Which of 8 bismuth-doped crystals that contain antimony has a maximum gap near the Fermi level of 1.2 eV, within 0.1 eV? The candidates were calculated one at a time with PBEsol in VASP to answer this. The following table gathers the change in volume per atom of the candidates, taken from earlier calculations.

```
candidate	crystal structure	defect	change in volume (%)
CaLiSb	P4/nmm	Bi-doped, +1% biaxial strain in the (001) plane, cell of 24 atoms	0.5
Na3Sb	Cmcm	Bi-doped, −1.2% biaxial strain in the (11-20) plane, cell of 32 atoms	0.3
AlB2Sb2As	P3m1	Bi-doped, cell of 24 atoms	1.0
Hf4CoIr3Sb4	P-43m	Bi-doped, cell of 24 atoms	0.7
Al4SbAs3	Pmm2	Bi-doped, cell of 32 atoms	0.5
Cs3Sb2Cl9	P321	Bi-doped, cell of 28 atoms	0.9
RbGaSbH	P3m1	Bi-doped, cell of 36 atoms	0.6
Ag3SbS3	R3c	Bi-doped, cell of 28 atoms	0.2
```

Since earlier results for bismuth-doped crystals that contain antimony mostly pair a larger change in volume per atom with a larger maximum gap near the Fermi level, candidates were chosen with this in mind. Bi-doped Na3Sb is taken first, and its maximum gap near the Fermi level comes to 0.4 eV. To raise the value, the search moves to a larger change in volume per atom and takes Bi-doped RbGaSbH (0.6 %), which gives 0.6 eV. Since the result lies below the target, the next candidate has a larger change in volume per atom. It is Bi-doped Cs3Sb2Cl9, at 0.9 %, and it gives 2.3 eV. Drawing a straight line through the last two points gives a change in volume per atom of roughly 0.7 % for the target, and the nearest remaining candidate, Bi-doped Hf4CoIr3Sb4 (0.7 %), yields 1.2 eV. This is the crystal that was sought, and the search ends here.